For Ga2AsP (Cm), we seek the share of Ga replaced by Sn that brings the maximum gap near the Fermi level to 0.89 eV, allowing a deviation of 0.03 eV. The values come from CP2K calculations with LDA. Calculations are available at 0, 5.56, 8.33 and 16.67 % and at no other settings.

Starting at 0 % gives a value of 1.02 eV.

The first run was placed at one end of the range of settings, and its result came out too high. Only settings on one side are left to try, so the search moves to 8.33 %, which gives 0.75 eV.

According to a straight line through the two most recent results, the target lies at about 4.0 %. Since the nearest setting available is 5.56 %, the next run is made there and gives 0.91 eV.

Here the result agrees with the target of 0.89 eV to within the tolerance, and the search closes after three runs.